We search 10 films that contain silicon for an ionisation energy of 6.059 eV, within 0.100 eV. One candidate is calculated at a time, with PBEsol in GPAW. Before these calculations, all structures had been relaxed with LDA.

The following table gives the known band gap of the candidates. All values are from earlier calculations.

| candidate | crystal structure | film | band gap (eV) |
|---|---|---|---|
| SiS2(110) | I-42d | 5.7 Å | 2.12 |
| SiO2(001) | P4_32_12 | 15.5 Å | 3.91 |
| Si15P2N18(0001) | – | 7 Å, P at the surface | 1.33 |
| Si2GeC(100) | Pmn2_1 | 10.1 Å | 0.28 |
| Si2N2O(010) | Cmc2_1 | 11.0 Å | 3.25 |
| HfSiC2(11-20) | P3m1 | 10.0 Å | 1.35 |
| Si2GeN4(010) | P2_1/m | 5.9 Å | 1.66 |
| SiSn(0001) | R-3m | 20.6 Å, H-capped | 0.53 |
| Si15As2N18(0001) | – | 7 Å, As at the surface | 1.22 |
| SiSe2O6(010) | P2_1/c | 6.5 Å | 2.53 |

In earlier results for films that contain silicon, the band gap and the ionisation energy mostly rise together. A larger band gap points to a higher ionisation energy. This guides the search.

We start with HfSiC2(11-20). It gives 3.800 eV. The result is below the target. Next is Si2N2O(010), whose band gap is larger, at 3.25 eV. It gives 6.361 eV. Above the target, so we move to a smaller band gap. SiSe2O6(010) has 2.53 eV and gives 7.007 eV. The result for SiSe2O6(010) moved away from the target, against the rule of thumb. So band gap is not all that counts. The search goes on. Since the value is too high, the next candidate is Si2GeN4(010), with a smaller band gap of 1.66 eV. Its result is 5.992 eV. This crystal meets the target of 6.059 eV. The search ends here.